Crystals of four elements screened for a target formation energy

The aim is to identify, among 13 crystals of four elements, one whose formation energy equals −2.83 eV/atom within 0.10 eV/atom. Each candidate is calculated separately in SevenNet 0.13.0 using SevenNet-0. The mean atomic mass of each candidate is already known and is listed below.

```
candidate	mean atomic mass (u)
ScMnNi2P2 (Pmn2_1)	46.54
AlGa2SbP2 (P3m1)	58.36
Al4In4P7N (Cm)	49.88
V4Fe4Bi3Sb (P-43m)	97.99
MgSn4Se2S3 (Cm)	75.33
ZnAlFe2Co4 (P4/mmm)	54.97
InNi2AuBi (P3m1)	127.63
Al3GaIn2P6 (P31m)	47.18
ZrTiSn2O6 (Fm-3m)	47.25
InCu2BS4 (I-4)	47.62
ZnCdSi2Bi4 (I-4)	133.73
Ca2TiNbO6 (P4/mmm)	31.69
HfTa2W4N7 (C2/m)	98.13
```

Earlier results for crystals of four elements show that those with a higher mean atomic mass mostly have a higher formation energy. This trend guides the choice of the next candidate.

Calculated first, Al4In4P7N gives a formation energy of −0.36 eV/atom. With the value too high, Ca2TiNbO6 is chosen next for its lower mean atomic mass of 31.69 u. The calculation returns −2.89 eV/atom. The deviation from the target is within the tolerance, which identifies this crystal as the one sought.